The aim was to find the biaxial strain in the (100) plane at which B3As2P (Imm2) attained a minimum direct gap of 2.31 eV within 0.01 eV. Calculations were performed with mBJ in VASP. Prior to these calculations, the structures were relaxed with r2SCAN. Only the settings 0, +0.8, +1.6 and +2.4 % were available for the calculations.

The starting point was 0 %, with a result of 2.43 eV.

An extreme setting was used first, and its result was too high. This left settings on one side only. Of these, +1.6 % was calculated next, with a result of 2.31 eV.

The result was accordingly accepted as matching the target of 2.31 eV, and the search was stopped.